The minimum direct gap across crystals of space group C2/c: finding a match to a target

We have 10 crystals of space group C2/c and want one with a minimum direct gap of 1.29 eV, give or take 0.30 eV. The minimum direct gap is obtained from LDA calculations in GPAW, for one candidate after another. The crystal structures had been relaxed beforehand with a different method, r2SCAN+D3(BJ). As a guide, the following table lists the mean atomic mass of each candidate, which is known beforehand.

\begin{tabular}{lr}
\hline
candidate & mean atomic mass (u) \\
\hline
CCl4 & 30.76 \\
HfTiS4 & 59.10 \\
CF4 & 17.60 \\
GeF4 & 29.72 \\
FeC5O5 & 17.81 \\
RuO4 & 33.01 \\
CBr4 & 66.33 \\
PbF4 & 56.64 \\
SiF4 & 20.82 \\
AsS & 53.49 \\
\hline
\end{tabular}

Among crystals of space group C2/c, a higher mean atomic mass has mostly gone together with a smaller minimum direct gap in earlier results, and we use this to choose. Our first choice is AsS. Its minimum direct gap is 1.64 eV. The value exceeds the target, so we turn to a crystal with a higher mean atomic mass. For PbF4, at 56.64 u, the result is 1.61 eV. To bring the value down, we pick HfTiS4, whose mean atomic mass of 59.10 u is higher. This yields 0.44 eV. It is worth recording where this search finishes. The bounds on the mean atomic mass are 56.64 u and 59.10 u, fixed by the results so far and by the guiding rule, and no untried crystal falls between them. The best we managed was 1.61 eV, for PbF4, after three runs in total.